Selecting among crystals that contain indium by band gap

The search asks which of 12 crystals that contain indium has a band gap of 0.53 eV, within 0.03 eV. The band gap is calculated with rVV10 in Quantum ESPRESSO, one candidate at a time. Structural relaxation was done in a separate, earlier step with r2SCAN, and the values here were computed on the resulting structures. The following table lists the candidates together with their mean atomic masses, which were available beforehand.

| candidate | mean atomic mass (u) |
|---|---|
| AlGa2In3As6 (Cm) | 80.0 |
| AlGa2In3Sb6 (Cm) | 103.5 |
| GaIn2P3 (Imm2) | 65.4 |
| ScInN2 (P4/nmm) | 46.9 |
| AlGaIn2N4 (Pm) | 47.8 |
| In4SbAsP2 (Pmm2) | 89.7 |
| In4SbAsP2 (I-42m) | 89.7 |
| In8AgAu (C222) | 122.3 |
| In4SbP2N (Pmm2) | 82.1 |
| In3Ru (P4_2/mnm) | 111.4 |
| ScGaIn2N4 (Pm) | 50.0 |
| AlIn5P6 (Cm) | 65.6 |

Earlier results for crystals that contain indium show that those with a higher mean atomic mass mostly have a smaller band gap, and this guided the choice of candidates.

1. The search starts with AlIn5P6, whose band gap comes out at 0.81 eV.
2. That result is too high, so the next candidate is a crystal with a higher mean atomic mass: In4SbP2N, whose mean atomic mass is 82.1 u. It gives 0.00 eV.
3. That result is too low, so the next candidate is a crystal with a lower mean atomic mass: AlGa2In3As6, whose mean atomic mass is 80.0 u. It gives 0.00 eV.

The search ended after three runs without a match. Taken together, the results so far and the rule that guided the search point to a crystal with a mean atomic mass between 65.6 u and 80.0 u, but none of the untried candidates falls in that range. The closest result was that of AlIn5P6, at 0.81 eV.